Suppose a bulk modulus of 151 GPa is required, within 4 GPa. Which of 10 crystals of space group P3m1 that contain nitrogen provides it? We calculate candidates one at a time, using UPET with PET-OMat-S+D3(BJ).

From earlier calculations we already have the formation energy for every candidate:

```
candidate,formation energy (eV/atom)
AlGa2In3N6,-0.40
YScInN3,-1.29
YScGaN3,-1.34
Ga2InN3,-0.36
YScAlN3,-1.67
MgSnN2,-0.41
ScAlGaN3,-1.19
GaInN2,-0.26
AlGaPN,-0.44
Al2GaP2N,-0.48
```

Since earlier results for crystals of space group P3m1 that contain nitrogen show that a higher formation energy mostly comes with a lower bulk modulus, the formation energy serves as a guide. The first candidate is YScAlN3, whose bulk modulus comes out as 199 GPa. To bring the result down, the search picks a crystal with a higher formation energy: ScAlGaN3 (-1.19 eV/atom). It gives 230 GPa. Here the rule of thumb fails: ScAlGaN3 lies further from the target, so more than formation energy matters. The search proceeds. To bring the value down, GaInN2 is calculated (formation energy -0.26 eV/atom, higher): 143 GPa. A straight line through the last two results puts the target at a formation energy of about -0.35 eV/atom. Of the remaining candidates, Ga2InN3 (-0.36 eV/atom) comes nearest and gives 152 GPa. That result matches the target of 151 GPa, and the search stops after four runs.